We searched 13 crystals that contain carbon for a crystal whose maximum zone-centre phonon frequency without LO shift equals 788.2 cm⁻¹ to within 40.0 cm⁻¹, calculating one candidate at a time with r2SCAN in the unnamed plane-wave code.

The table below gives the mean nearest-neighbour distance for each candidate, as obtained in previous calculations.

```
candidate             mean nearest-neighbour distance (Å)
Nb2SnC (P6_3/mmc)                                    2.40
GeSn2C (P3m1)                                        2.33
NiSnC (half-Heusler)                                 2.39
Pt2BC2 (I4/mmm)                                      1.73
TiNbC2 (I4_1/amd)                                    2.18
TaNbCN (Pmm2)                                        2.24
Zr4Al2CN (P-3m1)                                     2.46
B13C2 (R-3m)                                         1.63
GeC (R3m)                                            1.98
HfSiC2 (P6_3mc)                                      1.95
NbWC (Pmn2_1)                                        2.13
TaNbC (P-3m1)                                        2.19
HfTiAsC (P4/mmm)                                     2.40
```

The choice was guided by earlier results for crystals that contain carbon, in which a larger mean nearest-neighbour distance mostly went with a lower maximum zone-centre phonon frequency without LO shift. For B13C2, the first crystal calculated, the result was 1574.6 cm⁻¹. The value was above the target. A crystal with a larger mean nearest-neighbour distance, TiNbC2 at 2.18 Å, was calculated next and yielded 627.4 cm⁻¹. Fitting a straight line to the last two points gave a mean nearest-neighbour distance of roughly 2.09 Å for the target. The candidate nearest to this, NbWC (2.13 Å), gave 687.3 cm⁻¹. A straight line through the last two results placed the target at a mean nearest-neighbour distance of about 2.05 Å. Of the remaining candidates, GeC came closest (1.98 Å) and gave 787.3 cm⁻¹. With this result, the crystal that was looked for had been found.